**Search among crystals that contain copper for a given elastic constant C11**

Out of 10 crystals that contain copper, I want one whose elastic constant C11 comes to 208 GPa within 5 GPa. The calculations use AM05 in VASP, and I do them for one candidate at a time.

Earlier calculations give the volume per atom for each candidate, as follows.

<table>
<tr><th>candidate</th><th>structure</th><th>volume per atom (Å³)</th></tr>
<tr><td>CuSe</td><td>zinc blende</td><td>19.846</td></tr>
<tr><td>LiCu</td><td>CsCl type</td><td>12.383</td></tr>
<tr><td>NaCu2</td><td>cubic Laves</td><td>15.178</td></tr>
<tr><td>CdCu</td><td>CsCl type</td><td>15.455</td></tr>
<tr><td>GaInCu2O4</td><td>P-3m1</td><td>12.344</td></tr>
<tr><td>CuAg</td><td>CsCl type</td><td>14.029</td></tr>
<tr><td>ZnCu</td><td>CsCl type</td><td>12.361</td></tr>
<tr><td>CuPd</td><td>CsCl type</td><td>12.966</td></tr>
<tr><td>Mg2AlCuSe4</td><td>I-42m</td><td>23.841</td></tr>
<tr><td>ScGaCu2O4</td><td>P-3m1</td><td>11.833</td></tr>
</table>

Earlier results for crystals that contain copper show that those with a larger volume per atom mostly have a lower elastic constant C11. This relation guides the choice among the candidates.

Starting with NaCu2, I obtain an elastic constant C11 of 110 GPa.

That is too low, so the next candidate should have a smaller volume per atom. I chose ScGaCu2O4, whose volume per atom is 11.833 Å³. It gives 211 GPa.

This is the crystal I was looking for, so the search ends here.